# GaN (wurtzite): the shear strain between [1-100] and [11-20] that gives a chosen mean nearest-neighbour distance

For GaN (wurtzite), the shear strain between [1-100] and [11-20] is sought at which the mean nearest-neighbour distance equals 1.934 Å to within 0.001 Å. The runs use HSE06 in the unnamed code. Calculations can be done at 0, +2.25, +4.5 and +6.75 % and at no other setting.

A first calculation at 0 % yields 1.945 Å. A value that is too high at the outermost setting leaves a single direction open. The search therefore continues with +4.5 % and obtains 1.938 Å. A linear estimate from the last two runs puts the target at about +7.1 %. The nearest available setting, +6.75 %, gives 1.934 Å. This agrees with 1.934 Å to within the tolerance, and the search is complete.